# Finding the pressure that gives Al4In2Sb5N (P3m1) the wanted mean nearest-neighbour distance

We want the pressure at which Al4In2Sb5N (P3m1) has a mean nearest-neighbour distance of 2.4497 Å, within 0.0030 Å. The calculations for this are done with LDA in SIESTA 5.4.2. For this question, the runs are limited to 0, 1.5, 3, 4.5 and 6 GPa. Other settings cannot be computed here.

For a start, we try 0 GPa, which gives 2.5010 Å. The current result is too high. We can use what we know, namely that pressure usually brings the atoms closer together, to pick 1.5 GPa as the next setting. It gives 2.4823 Å. A straight line through the last two runs reaches the target at about 4.1 GPa. The nearest setting available is 4.5 GPa, and it gives 2.4501 Å. This result is within the tolerance, and we are done after three runs.